We seek the biaxial strain in the (110) plane at which GeSe2 (I-42d) has a band gap of 1.321 eV, within 0.008 eV. The answer comes from PBEsol calculations in VASP 6.6.1. The available settings are -3, -1.5, 0, +1.5 and +3 %. No others can be used.

At +3 %, the first run yields 1.450 eV. The search started from an extreme setting. That run gave a value that was too high. All remaining settings therefore lie on one side. The next choice was +1.5 %, which gave 1.385 eV.

The last two runs define a straight line. It meets the target near 0.0 %. The nearest setting we can use is 0 %, which gives 1.336 eV. The step helped but was too small. Going on to -1.5 % gives 1.297 eV. The search stops here with no match. The results for -1.5 % and 0 % enclose the target of 1.321 eV, but neither is close enough. Of the two, 0 % is closer, with 1.336 eV. A linear estimate puts the target at about -0.6 %.

The table shows the full set of runs in their original order.

\begin{tabular}{lr}
\hline
strain (\%) & band gap (eV) \\
\hline
3 & 1.450 \\
1.5 & 1.385 \\
0 & 1.336 \\
-1.5 & 1.297 \\
\hline
\end{tabular}